We seek the biaxial strain in the (001) plane at which InCuSe2 (I-42d) has a strain normal to the plane of 0.941 %, to within 0.200 %, and determine it with SevenNet-0 calculations in SevenNet 0.13.0. Calculations are available only at the following settings: -1.5, -0.75, +0.75 and +1.5 %.

Starting at +0.75 %, we find -1.062 %. It helps here to recall that a crystal that is stretched in a plane usually gets thinner across it. The value obtained so far is too low, so the next run uses -0.75 %, on the side this indicates, and yields 1.044 %. So -0.75 % is the setting we sought: it gives 1.044 %, close enough to 0.941 %.